SnS2 (Fd-3m): setting the mean nearest-neighbour distance by varying the share of S replaced by O

For SnS2 (Fd-3m), the share of S replaced by O is sought at which the mean nearest-neighbour distance comes to 2.257 Å (within 0.020 Å). Calculations with PBEsol in VASP were used for this. Calculations can be carried out at 0, 12.5, 50, 75 and 100 % only.

The first run, at 0 %, gives 2.572 Å. 50 % was taken next, giving 2.255 Å. This follows because the first run, made at an extreme setting, was too high, so only settings on one side were left. With this, the tolerance is satisfied and the search was stopped.